Among 9 films that contain nitrogen, the one with an ionisation energy of 6.719 eV, within 0.100 eV, was sought. The ionisation energy was calculated for one candidate at a time with MS2 in VASP 6.6.1. Before the present calculations, all structures had been relaxed using PBE.

The band gap of each candidate, as known from earlier calculations, is listed in the following table.

\begin{tabular}{lrrr}
\hline
candidate & crystal structure & film & band gap (eV) \\
\hline
Ge2N2O(010) & Cmc2\_1 & 11.7 Å & 1.951 \\
Sc2AlN3(10-10) & P-3m1 & 13.4 Å & 1.018 \\
BN(110) & – & 9 Å, B at the surface & 2.773 \\
Si3N4(0001) & P6\_3/m & 5.9 Å & 2.546 \\
Si2GeN4(010) & P2\_1/m & 7.5 Å & 1.111 \\
InN(11-20) & wurtzite & 7.1 Å & 0.574 \\
Si2N2O(010) & Cmc2\_1 & 11.1 Å & 3.405 \\
Al2B5N7(110) & – & 9 Å, Al at the surface & 0.428 \\
AlN(10-10) & wurtzite & 13.6 Å & 2.895 \\
\hline
\end{tabular}

Among films that contain nitrogen, a larger band gap has been found in earlier results to go mostly with a higher ionisation energy, and the choice of candidates was guided accordingly.

First, InN(11-20) was calculated, yielding an ionisation energy of 5.403 eV. This result is too low, so a candidate with a larger band gap was taken next: Ge2N2O(010), with a band gap of 1.951 eV. It gave 6.779 eV. The result matches the target of 6.719 eV, and the search among the crystals was ended.